Ca2HgSb (Heusler): adjusting biaxial strain in the (111) plane to reach a wanted volume per atom

To see at which biaxial strain in the (111) plane Ca2HgSb (Heusler) attains a volume per atom of 27.6 Å³, within 0.1 Å³, we run a sequence of calculations with PBEsol in VASP. We should keep in mind that runs can only be made at the following settings: 0, +1, +2 and +3 %.

A first run at 0 % yields 26.9 Å³.

The value so far is too low. Since stretching a crystal usually gives it more volume, the next setting should lie on the side this indicates, and so we take +2 %, which gives 27.6 Å³. With this the target of 27.6 Å³ is reached within the tolerance, and the search ends after two runs.